Task: find the pressure that brings the volume per atom of BaHfAl2O6 (R32) to 10.86 Å³ (tolerance 0.04 Å³). Method: MACE-MPA-0, program: MACE 0.3.16. Admissible settings: 0, 3, 6 and 12 GPa. No intermediate values can be computed.

The search begins at 0 GPa, where the value is 11.25 Å³. The last result is too high, and pressure lowers the volume per atom. Accordingly, 6 GPa is tried next. It yields 10.86 Å³. The tolerance is met, so no further run is needed.